### Pressure needed for a given density in TiCo2Mo2Si3 (Cmcm)

At what pressure does the density of TiCo2Mo2Si3 (Cmcm) come to 7.310 g/cm³, within a tolerance of 0.009 g/cm³? Calculations with PBEsol in the unnamed code are used to find out. Calculations for this entry are available only at 0, 2, 4 and 6 GPa.

The first run, at 2 GPa, gives 7.193 g/cm³. Given that pressure raises the density, a result that is too low calls for a move toward 4 GPa. The run there gives 7.253 g/cm³. By a linear estimate from the last two runs, the target should lie near 5.9 GPa. Using the closest available setting, 6 GPa, gives 7.311 g/cm³. With this the result falls inside the tolerance, so no further runs are needed.